Goal: find, among 15 crystals of space group P2, a crystal whose minimum direct gap is within 0.200 eV of 3.653 eV. The minimum direct gap of each candidate is calculated separately with PBEsol in GPAW.

The candidates and their formation energies, as obtained in earlier calculations, are as follows.

```
candidate   formation energy (eV/atom)
SiGeSnSe6                       −0.088
SnCO4                           −1.230
LuScTaNbO8                      −3.212
SiCO4                           −1.825
Si2GeSnO8                       −2.141
YScTa2O8                        −3.269
HfSiGeO6                        −2.494
AlCuMo2O8                       −1.995
MgZnMo2O8                       −2.091
HfGe3O8                         −2.139
Lu2TaNbO8                       −3.242
GeCO4                           −1.260
HfTi2GeO8                       −2.828
TiSiO4                          −2.868
Si2GeSnSe8                      −0.298
```

Among crystals of space group P2, a higher formation energy has mostly gone with a smaller minimum direct gap in earlier results, and the search uses this as a guide.

Candidate 1, HfTi2GeO8, yields 2.825 eV.

To bring the value up, YScTa2O8 is chosen for its lower formation energy of −3.269 eV/atom. It yields 4.172 eV.

Joining the last two results by a straight line gives a formation energy of roughly −3.099 eV/atom. Among those left, LuScTaNbO8 is nearest at −3.212 eV/atom. It yields 3.684 eV.

This crystal meets the target of 3.653 eV, and the search stops here.